We want the bulk modulus of SiC (wurtzite) to come to 179.7 GPa, give or take 2.0 GPa, by changing the biaxial strain in the (0001) plane. Each run is a calculation with PBEsol in Quantum ESPRESSO 7.5. Only the following settings are available for runs: 0, +1, +2 and +3 %.

Starting at 0 %, we find 222.9 GPa.

The result at the extreme setting exceeds the target, which leaves settings on a single side. Of these, +2 % is the next to run, and it returns 192.8 GPa.

A straight line through the last two runs reaches the target at about +2.9 %. The nearest available setting is +3 %, which gives 178.5 GPa.

We have reached the target of 179.7 GPa within the tolerance, which ends the search.